The aim was to find the thickness of a film with (11-20) faces at which the density of states near the Fermi level of InCu2Sb (P-6m2) came to 0.53 states/eV per atom, within 0.01 states/eV per atom. The runs used PBE in GPAW. Only a fixed set of settings was available for the simulations: 6.3, 8.4, 10.5 and 12.6 Å.

A first calculation at 10.5 Å yielded 0.43 states/eV per atom.

The first value was too low. Without knowing which way to move, we ran a second calculation at 8.4 Å, which gave 0.53 states/eV per atom.

That settled it. The result lay within the tolerance, and two runs had been enough.